We look for the share of Cl replaced by I that brings the band gap of Ag5PS4Cl2 (Amm2) to 2.45 eV, allowing a deviation of 0.02 eV. The runs are HSE06@PBE calculations carried out in GPAW 26.7.0. Before these calculations, the structures were relaxed with PBE, which is not the method used for the values themselves. Calculations are available only at 0, 25, 50, 75 and 100 %, so the answer has to be chosen from among these settings.

A first calculation at 50 % yields 2.28 eV.

The result falls short of the target, and one run cannot tell us which way to go. A second run at 0 % gives 2.45 eV. With this result inside the tolerance, the search is finished.